Finding the strain along [0001] under uniaxial stress that gives WMo2 (CdI2 type) its wanted transverse strain

This search asks at which strain along [0001] under uniaxial stress WMo2 (CdI2 type) reaches a transverse strain of 0.754 %, within 0.080 %. The unnamed code with PBEsol supplies the values. The available runs use -2.4, -1.2, +1.2 and +2.4 %, and nothing lies in between.

At +2.4 %, the first calculation yields −0.773 %. The current result is too low. Since a crystal that is stretched in one direction usually shrinks across it, the next run moves to −1.2 %, which gives 0.399 %. Drawing a straight line through the last two results, we expect the target at about −2.3 %. The closest setting we can use is −2.4 %, which yields 0.799 %. With this value inside the tolerance, no further run is needed.

The next table sums up the runs in the order in which the text describes them.

```
strain (%)  transverse strain (%)
2.4                        −0.773
−1.2                        0.399
−2.4                        0.799
```